**Target mean nearest-neighbour distance for ZrTiSi4 (Amm2): search over biaxial strain in the (001) plane**

Calculations with PET-MAD-S 1.6 in UPET are used to determine the biaxial strain in the (001) plane at which the mean nearest-neighbour distance of ZrTiSi4 (Amm2) equals 2.537 Å, within 0.001 Å. Runs can be performed at -0.5, 0, +0.5 and +1 %, and at no other setting.

A first calculation at 0 % gives 2.527 Å. It is known that stretching a crystal usually moves its atoms apart. As the value was too low, the search moved to +1 %, and the result was 2.546 Å. The linear estimate from the last two runs is about +0.53 %. The run is made at +0.5 %, the nearest available setting, and gives 2.537 Å. This lies within the tolerance of the target value, and the search ends here.

All runs are collected in the following table in the order of execution.

```
strain (%),mean nearest-neighbour distance (Å)
0,2.527
1,2.546
0.5,2.537
```